Which of 13 crystals that contain gallium has an elastic constant C11 of 191.22 GPa, within 10.00 GPa? Calculations with r2SCAN+rVV10 in VASP, one candidate at a time, can find out.

Each candidate's volume per atom has been calculated before, and the values are listed below.

| candidate | structure | volume per atom (Å³) |
|---|---|---|
| GaInN2 | R-3m | 10.965 |
| BaGaO2F | P4/mmm | 12.780 |
| ScGaN2 | R-3m | 10.380 |
| GaIn3N4 | P-43m | 14.389 |
| GaIn3Sb4 | P-43m | 33.151 |
| Lu2MgGa | Heusler | 22.270 |
| GaN | zinc blende | 11.365 |
| Y6AlGaC2 | Fm-3m | 22.960 |
| GaSb | zinc blende | 28.507 |
| GaN | P-6m2 | 13.161 |
| Ga3P2N | P3m1 | 17.068 |
| GaNi3 | Cu3Au type | 11.000 |
| GaP | P-6m2 | 23.180 |

Earlier results for crystals that contain gallium show that those with a larger volume per atom mostly have a lower elastic constant C11, which helps guide the choice.

Starting with GaIn3N4, the calculation gives 204.24 GPa. Too high, then. Next is Ga3P2N, whose volume per atom of 17.068 Å³ is larger, and it yields 184.27 GPa. This crystal fits, and the search ends here.